### Finding the biaxial strain in the (001) plane that gives VPtTe4 (P2/m) the wanted in-plane stress

The goal is an in-plane stress of −0.698 GPa for VPtTe4 (P2/m), within 0.100 GPa. We vary the biaxial strain in the (001) plane and calculate each setting with PBEsol in VASP 6.6.1. The workflow accepts only -2.4, -1.2, +1.2 and +2.4 % as settings, so the answer has to come from this list.

We begin with −2.4 %, which gives −1.547 GPa. With the value too low, we turn to +1.2 %, because more stretching needs more tensile stress. This run gives 0.597 GPa. A straight line through the last two points meets the target at roughly −1.0 %. At −1.2 %, the nearest setting, we get −0.722 GPa. That is close enough to the target of −0.698 GPa, and the search ends.